This search goes through 12 crystals of space group R3m until one reaches an effective electron mass of 0.498 mₑ within 0.030 mₑ. Calculations use PBE+D3(BJ) in VASP, one candidate at a time.

The band gap of each candidate is known from earlier calculations:

| candidate | band gap (eV) |
|---|---|
| Mg2AsI | 0.8 |
| La4Te3S3 | 0.9 |
| Mg2PI | 1.2 |
| InBi2SbS6 | 0.6 |
| W3MoS8 | 0.9 |
| RbNaI2O8 | 2.4 |
| TaSbC2 | 0.7 |
| Ga4TeSeS2 | 0.4 |
| NaBiAsBr | 0.8 |
| CaMgPBr | 1.9 |
| Mg2SbI | 0.3 |
| LiScH2F2 | 3.0 |

For crystals of space group R3m, earlier results link a larger band gap to a larger effective electron mass in most cases. This trend guides which candidate is tried next.

First, Mg2PI is calculated, giving an effective electron mass of 0.193 mₑ. The result is below the target. We move to a larger band gap and try CaMgPBr (1.9 eV), which gives 0.502 mₑ. This crystal matches the target of 0.498 mₑ, and the search ends after two runs.